Using rev-vdW-DF2 in CP2K, I searched for the strain along [001] under uniaxial stress that brings the band gap of TiO2 (I4_1/amd) to 1.911 eV, within 0.004 eV. Runs can be done at -2.25, -1.5, -0.75 and 0 % and at no other setting.

I began with a run at -0.75 % and got 1.970 eV. The value is too high, and one run alone does not show the direction. A second run at 0 % gave 2.001 eV. Following a straight line through the last two runs leads to about -2.18 %. The nearest available setting, -2.25 %, gave 1.911 eV. Since this lies within the tolerance, no further runs were needed. The search took three runs in total.